The search concerns 10 crystals of space group P4/mmm that contain cadmium. The aim is to find one with a shear modulus of 18.34 GPa ± 0.70 GPa, calculating the candidates one at a time with PET-OMat-S in UPET. The mean nearest-neighbour distance of each candidate is known from earlier calculations and is listed below.

| candidate | mean nearest-neighbour distance (Å) |
|---|---|
| Zn2CdNi | 2.61 |
| Cd4Te2SeS | 2.94 |
| ZrCdSeO2 | 2.36 |
| CsCd4P3 | 2.82 |
| Cs2CdPbBr5Cl | 3.07 |
| Cd7Ge | 3.14 |
| Cd3SnTe2S2 | 2.88 |
| CdSnTeS | 2.89 |
| Cs2CdPbBr6 | 3.09 |
| YCd4BiO4 | 2.36 |

The choice is guided by earlier results for crystals of space group P4/mmm that contain cadmium. In these, a larger mean nearest-neighbour distance mostly accompanies a lower shear modulus.

Cs2CdPbBr5Cl is calculated first and gives a shear modulus of 9.11 GPa. A value below the target calls for a smaller mean nearest-neighbour distance. The choice is CsCd4P3, whose mean nearest-neighbour distance is 2.82 Å, and its result is 14.48 GPa. By a linear estimate from the last two results, the target corresponds to a mean nearest-neighbour distance near 2.64 Å. Zn2CdNi, with 2.61 Å, is the closest remaining candidate and gives 22.91 GPa. No crystal was found. The mean nearest-neighbour distance sought lies between 2.61 Å and 2.82 Å, according to the results obtained and the rule that directed the search. There is no untried candidate within these bounds. Of the crystals computed in three runs, CsCd4P3 came closest, with 14.48 GPa.